This search runs through 15 crystals that contain indium one at a time, calculating the mean nearest-neighbour distance with LDA in CP2K, until one gives 2.173 Å within 0.020 Å. The following table gives the mean atomic mass of each candidate, known before the search.

| candidate | mean atomic mass (u) |
|---|---|
| Ga2In4Sb3P3 (C2) | 88.08 |
| GaInSbAs (Pmm2) | 95.31 |
| Ga3InAsP3 (P3m1) | 61.48 |
| YAl2InN4 (C2/m) | 39.21 |
| In4TeSeS2 (Pm) | 91.25 |
| In3SbAsP (P3m1) | 95.35 |
| Al2InN3 (P3m1) | 35.13 |
| InBAsP (P222_1) | 57.88 |
| AlGa2InBi2As2 (Pm) | 106.13 |
| AlGaIn2Sb4 (Pm) | 101.67 |
| Sc3Ga2InN6 (C2) | 39.43 |
| In4Sb3As (R3m) | 112.44 |
| GaIn5As3N3 (Cm) | 75.88 |
| Al3InSb4 (Pmm2) | 85.35 |
| InAs (wurtzite) | 94.87 |

For crystals that contain indium, earlier results link a higher mean atomic mass to a larger mean nearest-neighbour distance in most cases. Candidates are chosen with this in mind.

Run 1: GaInSbAs, with a mean nearest-neighbour distance of 2.563 Å. This is too high, so the next candidate has a lower mean atomic mass: InBAsP, with 57.88 u. It gives 2.185 Å. This crystal is the one sought, and the search stops after two runs.